# Thickness of a film with (110) faces and the work function of VN (zinc blende)

Calculations with PBE in CP2K 2026.2 were used to find at which thickness of a film with (110) faces the work function of VN (zinc blende) came to 4.421 eV, within 0.010 eV. Runs were possible only at 4.6, 7.7, 10.8 and 13.8 Å.

At 10.8 Å, the first result was 4.617 eV. The value was above the target. With only one run the direction was unknown, so a second run followed at 7.7 Å, giving 4.609 eV.

The last step went the right way but not far enough, so the next run was at 4.6 Å, further on. It gave 4.417 eV. This met the target within the tolerance. In all, three runs were made.